The question is which pressure brings the mean nearest-neighbour distance of TiO2 (I4_1/amd) to 1.915 Å, within 0.001 Å. Runs with PBEsol in VASP are used to find it. The calculations are available only at the following settings: 0, 3, 6, 9 and 12 GPa.

Starting at 12 GPa, the calculation returns 1.902 Å. The last result was too low. The correction follows from the fact that pressure usually brings the atoms closer together. The next run was made at 6 GPa. This gave 1.915 Å. This value is within the tolerance. The search ends after two runs.